Calculations with PBE in VASP 6.6.1 are made, one candidate after another, to find which of 8 gallium vacancies reaches a defect formation energy of 4.030 eV within 0.200 eV. Listed below is the outward shift of the neighbours of each candidate, as found in earlier calculations.

```
candidate   crystal structure                                                                defect  mean outward shift of neighbours (Å)
AlGa2In3P6               P3m1                            Ga vacancy (site 1 of 2), cell of 35 atoms                                  0.00
AlGa4InN6                P3m1                            Ga vacancy (site 2 of 4), cell of 35 atoms                                  0.25
Al3GaAsP3                Pmm2                                          Ga vacancy, cell of 31 atoms                                 −0.01
Zr4AlGaC2               P-6m2                                          Ga vacancy, cell of 31 atoms                                  0.00
GaInN2                   P3m1  Ga vacancy, −1% biaxial strain in the (0001) plane, cell of 35 atoms                                  0.32
Ga6Sb2As3P               Pmm2                            Ga vacancy (site 5 of 6), cell of 23 atoms                                 −0.37
AlGa3O6                    Cm                            Ga vacancy (site 1 of 3), cell of 29 atoms                                  0.17
GaCuO2               P6_3/mmc  Ga vacancy, −1% biaxial strain in the (0001) plane, cell of 31 atoms                                  0.12
```

For gallium vacancies, previous results indicate that the defect formation energy is mostly higher where the outward shift of the neighbours is larger. The choice of the next candidate is based on this trend.

Starting with the Ga vacancy in GaInN2, one obtains a defect formation energy of 6.670 eV.

A smaller outward shift of the neighbours is called for, as the last value was too high. For the Ga vacancy in GaCuO2, with an outward shift of the neighbours of 0.12 Å, the calculation gives 6.604 eV.

As the result exceeds the target, the next candidate should have a smaller outward shift of the neighbours. The Ga vacancy in Al3GaAsP3, with −0.01 Å, gives 4.479 eV.

Being too high, this result points to a crystal with a smaller outward shift of the neighbours. The choice falls on the Ga vacancy in Ga6Sb2As3P (−0.37 Å), which yields 2.243 eV.

The search ends without a match. From the results so far and the rule that guided the search, the wanted crystal should have an outward shift of the neighbours between −0.37 Å and −0.01 Å. None of the untried candidates falls in that range. The closest result was that of the Ga vacancy in Al3GaAsP3, at 4.479 eV.